The aim is to identify which of 13 crystals of space group Pm has an effective electron mass of 0.52 mₑ, within 0.02 mₑ. The effective electron mass is calculated for one candidate at a time, using LDA in VASP 6.6.1. For all candidates, the band gap has already been calculated. The values are collected below.

```
candidate    band gap (eV)
Mg3Cd5S8              1.64
KNaH4N2               1.91
Na2TeH2O              1.13
ScAlGa2N4             2.81
Hf3Ge3N8              1.52
KTlH4N2               0.74
Mg3Cd4HgS8            1.24
La2LuYO6              3.88
SiGePb2O8             0.33
Zn5Cd2HgS8            1.14
Mg3Cd4HgTe8           0.82
BaZr2PbO6             3.27
Cd4TeSe2S             0.30
```

In earlier results for crystals of space group Pm, those with a larger band gap have mostly shown a larger effective electron mass. The search makes use of this relation when selecting candidates. The first candidate is Mg3Cd4HgTe8, whose effective electron mass comes out as 0.08 mₑ. As the result is too low, a candidate with a larger band gap is taken next. For ScAlGa2N4 (2.81 eV), the calculation gives 0.28 mₑ. Since the result falls short of the target, the next candidate should have a larger band gap. La2LuYO6, at 3.88 eV, is selected and yields 1.26 mₑ. The straight line through the two latest results reaches the target at a band gap near 3.07 eV. BaZr2PbO6, whose band gap of 3.27 eV is the closest among those left, gives 0.68 mₑ. After four runs, the workflow stops with no result in the required range. The selection rule, applied to the values computed so far, indicates a band gap between 2.81 eV and 3.27 eV for the wanted crystal. None of the candidates not yet computed lies in this range. The value closest to it is 0.68 mₑ, obtained for BaZr2PbO6.